### Searching crystals of space group R-3m for a wanted density

The aim is to find, among 13 crystals of space group R-3m, a crystal whose density is 5.2 g/cm³ within 0.3 g/cm³. We calculate one candidate after another, using revTPSS in VASP.

The mean atomic mass of each candidate is already known and is listed below.

```
candidate   mean atomic mass (u)
NiCu                       61.12
NaHF2                      15.50
K4SnP2                     48.15
CdCN2                      38.11
Al4NiPtRu2                 70.48
NiRh                       80.80
CdGeN2                     53.26
KLuS2                      69.55
Ti5Al2C3                   32.93
Si3C                       24.07
NaLaS2                     56.51
CdSiN2                     42.13
ZrCdN2                     57.91
```

Previous results for crystals of space group R-3m point to a simple trend, in which those with a higher mean atomic mass mostly also have a higher density. The choice of candidates follows this trend.

1. Starting with K4SnP2, we get 2.1 g/cm³.
2. The result is below the target, so we pick a crystal with a higher mean atomic mass. KLuS2, at 69.55 u, gives 5.1 g/cm³.

With this result inside the tolerance, the search has found its crystal after two runs.